Searching crystals that contain sodium for a target longitudinal speed of sound

In this exercise, the longitudinal speed of sound of 10 crystals that contain sodium is calculated one candidate at a time, using PBE in VASP, until one comes within 0.2 km/s of 7.1 km/s. From previous calculations we already know the volume per atom of each candidate. These values are collected in the following table.

```
candidate,structure,volume per atom (Å³)
NaLi3Br4,Pm-3m,22.78
Na2CdGe,F-43m,22.22
BaNa2MgN2O8,P-3,11.76
NaLiN2O6,R-3,11.44
NaLiTa2O4,P-3m1,10.45
Na4ClF3,Pm-3m,16.08
NaBiSeS,R3m,25.98
NaLiNb2O4,P-3m1,10.44
NaLaZr2O6,P4/mmm,14.15
NaBr,NiAs type,28.03
```

Previous work on crystals that contain sodium shows that a larger volume per atom mostly comes with a lower longitudinal speed of sound, which gives us a sensible order in which to try the candidates.

Our first candidate, NaBiSeS, gives 3.5 km/s. Since the value is too low, we try NaLiNb2O4, whose volume per atom is smaller at 10.44 Å³. The result is 7.1 km/s. The target of 7.1 km/s is met within the tolerance, so this is the crystal we wanted.